Here the target is a band gap of 3.623 eV for Si5GeN8 (I-4), within 0.007 eV, and the quantity we vary is the biaxial strain in the (001) plane. Calculations are done with LDA in CP2K. Each crystal structure was first relaxed with PBEsol, and the calculations started from these geometries. Keep in mind that calculations are available only at -0.8, 0, +0.8 and +1.6 %, so the answer has to be one of these settings.

A first run at +1.6 % gives 3.480 eV.

A value that is too low at an extreme setting leaves only one direction open. Accordingly, +0.8 % was examined next, and it gave 3.532 eV.

The linear estimate through the last two runs is about -0.60 %. At -0.8 %, the nearest setting available, the result is 3.623 eV.

With 3.623 eV at -0.8 %, we are within the tolerance, so the search ends here.